This search targets a volume per atom of 9.35 Å³ (within 0.05 Å³) for NaCoO2 (R-3m), varying the pressure. All runs use PBE in VASP 6.6.1. Runs can be performed at 0, 5, 10, 15 and 20 GPa, but not at any intermediate setting.

The first calculation, at 0 GPa, yields 9.65 Å³. So far the value is too high. We know that pressure lowers the volume per atom, so the search continues with 5 GPa and obtains 9.33 Å³. This is within the tolerance, so the search ends here after two runs. Interpolated between the runs, 9.35 Å³ is reached at roughly 4.69 GPa.